### Candidate crystals that contain barium for a prescribed elastic constant C44

Out of 10 crystals that contain barium, one is sought whose elastic constant C44 equals 8.6 GPa within 2.0 GPa. The elastic constant C44 is computed candidate by candidate with SevenNet-0 in SevenNet.

The starting point is the formation energy of each candidate, taken from earlier calculations. The table lists them.

```
candidate	structure	formation energy (eV/atom)
BaSnO2	R3m	-1.84
BaAl2SnO6	P4/mmm	-2.26
BaHfFe2Si2	P4mm	-0.40
Ba3CaMg2B3O9F3	R3	-3.01
BaCaZr2O6	Fm-3m	-3.18
BaCo2AsP	I4mm	-0.78
Ba4Sb3	I-43d	-1.13
BaZrNi2Sb2	R3m	-0.71
Ba3Na2Sr3	R3m	0.01
BaRuO3	cubic perovskite	-1.76
```

Earlier work on crystals that contain barium links the formation energy to the elastic constant C44 inversely. Where the formation energy is higher, the elastic constant C44 mostly falls. This guides the selection.

BaSnO2 is calculated first. The result is 19.9 GPa. The target lies below this value. The next crystal should have a higher formation energy, and Ba4Sb3, at −1.13 eV/atom, is chosen. Its result is 7.9 GPa. This crystal is therefore the one sought, and the search ends.